Finding the pressure that gives Ga2FeTe4 (P-42m) a chosen lattice parameter a

This page records a search for the pressure at which the lattice parameter a of Ga2FeTe4 (P-42m) comes to 5.729 Å, with a tolerance of 0.010 Å. All runs use PBE in Quantum ESPRESSO. Any answer must be taken from the settings that can actually be run, which are 0, 1.5, 3 and 6 GPa.

A first calculation at 0 GPa yields 5.983 Å. So far the result is too high, and we know that pressure usually shortens the lattice parameters. That points to 3 GPa as the next setting. It gives 5.838 Å. The linear estimate based on the last two results is about 5.3 GPa, so the next run is at 6 GPa, the nearest available setting. It gives 5.733 Å. The result lies within the tolerance, which ends the search after three runs.